### Search over biaxial strain in the (100) plane for a target in-plane stress of Co2PdPtO4 (C2/m)

Using UPET with PET-OMAD-S, I looked for the biaxial strain in the (100) plane at which the in-plane stress of Co2PdPtO4 (C2/m) came to -6.0 GPa, allowing a deviation of 1.0 GPa. Runs were possible at -3, -1.5, +1.5 and +3 % and at no other settings.

My first run was at +1.5 %. It gave 6.1 GPa. With the result too high, I used the fact that more stretching needs more tensile stress to pick the side of the next step. -3 % gave -13.6 GPa. From a linear estimate based on the last two runs, the target lay at about -1.3 %. I used -1.5 %, the nearest setting available, and got -6.2 GPa. The result was within the tolerance, which ended the search after three runs.